The cohesive energy of crystals of two elements: locating a match

Which of 9 crystals of two elements has a cohesive energy of 6.33 eV/atom, within 0.05 eV/atom? We calculate the cohesive energy one candidate at a time with PBEsol in VASP 6.6.1. The structures come from a prior relaxation with r2SCAN+D3(BJ). The candidates and their known mean atomic masses:

```json
[
  {"candidate": "SiS2 (Ibam)", "mean atomic mass (u)": 30.7},
  {"candidate": "SiSe2 (CdI2 type)", "mean atomic mass (u)": 62.0},
  {"candidate": "GeS2 (P4_2/nmc)", "mean atomic mass (u)": 45.6},
  {"candidate": "CS2 (rutile)", "mean atomic mass (u)": 25.4},
  {"candidate": "SO2 (Aea2)", "mean atomic mass (u)": 21.4},
  {"candidate": "GeO2 (CdI2 type)", "mean atomic mass (u)": 34.9},
  {"candidate": "InSe (R3m)", "mean atomic mass (u)": 96.9},
  {"candidate": "SiS2 (CdI2 type)", "mean atomic mass (u)": 30.7},
  {"candidate": "CO2 (rutile)", "mean atomic mass (u)": 14.7}
]
```

We let earlier results guide the choice: for crystals of two elements, the cohesive energy is mostly lower where the mean atomic mass is higher. First we compute SiSe2 and find a cohesive energy of 4.03 eV/atom. Too low, so we turn to a lower mean atomic mass and pick CO2 (14.7 u). The result is 6.32 eV/atom. That matches the target 6.33 eV/atom within the tolerance, and the search stops at this crystal after two runs.